## Finding a target maximum zone-centre phonon frequency without LO shift among crystals of space group C2 that contain oxygen

Which of 10 crystals of space group C2 that contain oxygen has a maximum zone-centre phonon frequency without LO shift of 1032.22 cm⁻¹, within 20.00 cm⁻¹? The maximum zone-centre phonon frequency without LO shift is calculated with SevenNet-l3i5 in SevenNet 0.13.0, one candidate at a time. Below, the candidates are listed with their known mean atomic masses.

```
candidate  mean atomic mass (u)
TiSiO4                       23
B3AsO6                       20
LuScSi2O7                    35
Na2TaNbO6                    42
Ge2SnO6                      40
LuYTa2O8                     63
Lu2TaNbO8                    63
YInSi2O7                     34
LaYTa2O8                     60
Zr3Hf3O2                    105
```

To choose among the candidates, we use what earlier results show for crystals of space group C2 that contain oxygen: a higher mean atomic mass mostly comes with a lower maximum zone-centre phonon frequency without LO shift.

1. For B3AsO6, the first candidate, the result is 1407.75 cm⁻¹.
2. Above the target. Next is LaYTa2O8, with a mean atomic mass of 60 u, which is higher. The calculation gives 782.98 cm⁻¹.
3. From the last two results, a straight line meets the target at a mean atomic mass of roughly 44 u. Among those left, Na2TaNbO6 is nearest with 42 u, and its result is 717.46 cm⁻¹.
4. The result for Na2TaNbO6 moved away from the target, against the rule of thumb. So mean atomic mass alone does not settle it, and the search goes on. Since the value lies below the target, we take YInSi2O7, whose mean atomic mass is lower at 34 u. Its result is 1045.14 cm⁻¹.

The result is within the tolerance. This is the crystal we were searching for.